Our aim was to identify, among 9 point defects in crystals that contain arsenic, a crystal with a change in volume per atom of 4.2 % to within 0.2 %. Each candidate's change in volume per atom was calculated in turn with PET-OMat-S in UPET. For each of the candidates, the distance to the site's neighbours is available from previous calculations, as shown below.

\begin{tabular}{lrrr}
\hline
candidate & crystal structure & defect & mean distance to neighbours (Å) \\
\hline
Al5SbAs4 & R3m & Si-doped, cell of 40 atoms & 2.51 \\
Ga2SbAs & R3m & Se-doped, cell of 28 atoms & 2.67 \\
AlGaSbAs & Pmm2 & Ge-doped, cell of 32 atoms & 2.61 \\
CdSnAs2 & I-42d & Ga-doped, cell of 32 atoms & 2.50 \\
AlIn2Sb2As & P3m1 & Se-doped, cell of 24 atoms & 2.75 \\
Ga2In3AsP4 & R3m & Te-doped, cell of 30 atoms & 2.83 \\
Li2AlAuAs2 & R3m & 12.5\% Cd & 3.05 \\
AlGaIn2As4 & I-4 & Sn-doped, cell of 32 atoms & 2.66 \\
AlAs & zinc blende & Zn-doped, cell of 32 atoms & 2.48 \\
\hline
\end{tabular}

Earlier results for point defects in crystals that contain arsenic show that those with a larger distance to the site's neighbours mostly also have a larger change in volume per atom, and this was used to guide the choice of candidates.

Our starting point was Te-doped Ga2In3AsP4, for which the calculation gave 2.9 %. The result was too low. We therefore chose a candidate with a larger distance to the site's neighbours, Li2AlAuAs2 with 12.5% Cd with 3.05 Å, and obtained 4.2 %. This is the crystal that was sought, so the search ended here after two runs.